In this part we want to find the pressure at which the lattice parameter c of LaYCuS4 (I4mm) reaches 14.89 Å, within 0.03 Å. To answer this we ran calculations with PET-MAD-S 1.6 in UPET 0.3.1. The runs were limited to 0, 5, 10, 15 and 20 GPa, so no other settings were available to us.

The run at 0 GPa comes out at 15.34 Å. Since pressure usually shortens the lattice parameters and our value was too high, it made sense to try 10 GPa next. That run gave 15.03 Å. The linear estimate from the last two runs is about 14.5 GPa. We used 15 GPa, the nearest available setting, which gives 14.90 Å. This is close enough to 14.89 Å, and we are done after three runs.

The table that follows gives each of these runs in the order they were performed.

| pressure (GPa) | c (Å) |
|---|---|
| 0 | 15.34 |
| 10 | 15.03 |
| 15 | 14.90 |